The biaxial strain in the (001) plane at which the strain normal to the plane of AlSiGeO6 (P2) reaches -2.31 %, within 0.20 %, was sought by calculations at the PET-OMAD-S level with UPET. The accessible settings are restricted to -1.6, -0.8, +0.8 and +1.6 %, and no runs are possible at any other value.

The first run, at +0.8 %, gave -1.28 %. So far the result is too high. It is known that a crystal that is stretched in a plane usually gets thinner across it. Accordingly, +1.6 % is chosen as the next setting, and -2.43 % is obtained. The target of -2.31 % is thus met within the tolerance, and the search is ended after two runs.